# Finding the biaxial strain in the (001) plane at which Ni (fcc) reaches a wanted in-plane stress

This search targets an in-plane stress of −3.681 GPa (within 0.400 GPa) for Ni (fcc), varying the biaxial strain in the (001) plane. All runs use MEAM in LAMMPS 22 Jul 2025. Runs can be performed at -1.5, -0.75, +0.75 and +1.5 %, but not at any intermediate setting.

At −0.75 %, the first result is −1.877 GPa.

So far the value is too high. We know that more stretching needs more tensile stress, so the search continues with −1.5 % and obtains −3.944 GPa.

That result meets the target of −3.681 GPa within the tolerance, and we stop after two runs.